**Searching among crystals of three elements for a chosen longitudinal speed of sound**

The task is to pick, from 12 crystals of three elements, a crystal with a longitudinal speed of sound of 4.531 km/s within 0.100 km/s. We calculate the longitudinal speed of sound with PET-OMat-S in UPET, one candidate at a time. Earlier calculations provide the volume per atom of each candidate, and we list these values here.

| candidate | volume per atom (Å³) |
|---|---|
| VPbO4 (Cmmm) | 12.380 |
| CoCuSi4 (R-3m) | 13.658 |
| NbMoSi (P-62m) | 15.592 |
| TaAl2Ru3 (P4/mmm) | 14.453 |
| Ge5SnN8 (I-4) | 12.291 |
| HfTi2Te3 (P-62c) | 22.267 |
| Sc5In2N7 (I4/mmm) | 11.986 |
| Ni3SeS (R32) | 14.253 |
| VAlFe2 (Heusler) | 11.586 |
| TiMoSi (P-62m) | 15.162 |
| Si2GeC3 (P6_3mc) | 11.033 |
| HfVO4 (Pmn2_1) | 12.950 |

Since earlier results for crystals of three elements show that a larger volume per atom mostly goes with a lower longitudinal speed of sound, this trend serves as a guide in the search.

For Sc5In2N7, the first candidate, the result is 7.962 km/s. This is too high, so we turn to a crystal with a larger volume per atom: HfTi2Te3, with 22.267 Å³. It gives 4.599 km/s. This is the crystal that was sought, so the search ends here.